At what share of Pb replaced by Ag does Pb (fcc) arrive at a maximum zone-centre vibration frequency of 89 cm⁻¹, give or take 5 cm⁻¹? The search below answers this with PBEsol calculations in VASP 6.6.1. Because runs can only be performed at 0, 25, 50, 75 and 100 %, the question comes down to choosing among these settings.

The search begins at 100 %, where the result is 175 cm⁻¹. The search began at the edge of the range, where the result turned out too high. That narrowed the options to settings on one side only, and the following run, with 75 %, gives 131 cm⁻¹. A straight line through the last two runs reaches the target at about 51 %. The nearest available setting is 50 %, which gives 102 cm⁻¹. The direction was right and the distance too short. Going on to 25 % gives 88 cm⁻¹. This result is close enough to the target of 89 cm⁻¹, and the search stops.